Our target is a cohesive energy of 1.598 eV/atom, within 0.100 eV/atom, among 17 crystals of two elements. Candidates are calculated one at a time with Hartree-Fock in VASP 6.6.1. Before the calculations reported here, each structure was relaxed with r2SCAN+rVV10.

The table below gives the mean atomic mass of each candidate, which is known beforehand.

| candidate | structure | mean atomic mass (u) |
|---|---|---|
| PbO | P4/nmm | 111.6 |
| BN | zinc blende | 12.4 |
| BP | P6_3/mmc | 20.9 |
| MgC2 | rutile | 16.1 |
| BN | wurtzite | 12.4 |
| BN | P6_3/mmc | 12.4 |
| CO2 | Pbcn | 14.7 |
| CO2 | P4_2/mnm | 14.7 |
| CS2 | rutile | 25.4 |
| ZnS | Cmcm | 48.7 |
| CdS | Cmcm | 72.2 |
| BN | P-6m2 | 12.4 |
| BN | Fmm2 | 12.4 |
| CO2 | Cmce | 14.7 |
| PbS | P4/nmm | 119.6 |
| CO2 | rutile | 14.7 |
| SrO | P4/nmm | 51.8 |

Earlier results for crystals of two elements show that those with a higher mean atomic mass mostly have a lower cohesive energy, and we use this to guide the choice among them.

We begin with BN (zinc blende), whose cohesive energy comes out at 4.721 eV/atom.

To bring the result down, we pick a crystal with a higher mean atomic mass, namely PbO (111.6 u), and obtain 1.917 eV/atom.

Being above the target, this calls for a candidate with a higher mean atomic mass. PbS, at 119.6 u, gives 1.601 eV/atom.

This meets the target of 1.598 eV/atom within the tolerance, so the search ends with this crystal.